**Screening crystals that contain oxygen for a target Young's modulus**

Among 10 crystals that contain oxygen, one with a Young's modulus of 131 GPa to within 5 GPa is sought. Candidates are calculated one after another, using PBEsol in VASP 6.6.1.

The candidates and their formation energy, known from earlier calculations, are as follows.

| candidate | structure | formation energy (eV/atom) |
|---|---|---|
| VInO4 | Cmcm | -2.12 |
| Zr2HfPb3O9 | P3m1 | -2.60 |
| ScAlBi2O6 | P-6m2 | -2.19 |
| Rb4KNaAu2O2 | P4/mmm | -0.67 |
| LiNbO2 | P6_3/mmc | -2.53 |
| SrHf2SnO6 | P4/mmm | -3.00 |
| PbSb2O6 | P-31m | -1.52 |
| SrSc2TiO6 | Imm2 | -3.31 |
| NiO | rock salt | -0.56 |
| Mg4ZnCdO6 | P2/m | -2.25 |

Earlier results for crystals that contain oxygen show that those with a higher formation energy mostly have a lower Young's modulus. This guides the choice of candidates. For the first candidate, Rb4KNaAu2O2, the Young's modulus comes out as 29 GPa. With the value too low, the next choice is VInO4, whose formation energy of -2.12 eV/atom is lower. The calculation gives 107 GPa. The last two results, taken on a straight line, reach the target at a formation energy of approximately -2.57 eV/atom. The candidate closest to this value is Zr2HfPb3O9 (-2.60 eV/atom), for which the result is 153 GPa. A straight line through the last two results places the target at a formation energy of about -2.37 eV/atom. Of the remaining candidates, Mg4ZnCdO6 comes closest, at -2.25 eV/atom, and gives 219 GPa. Against the rule of thumb, Mg4ZnCdO6 lies further from the target than the previous candidate. The formation energy is therefore not the only factor, and the search goes on. As the result lies above the target, ScAlBi2O6 is chosen next for its higher formation energy of -2.19 eV/atom. It yields 132 GPa. This meets the target within the tolerance, and the crystal sought is thus identified.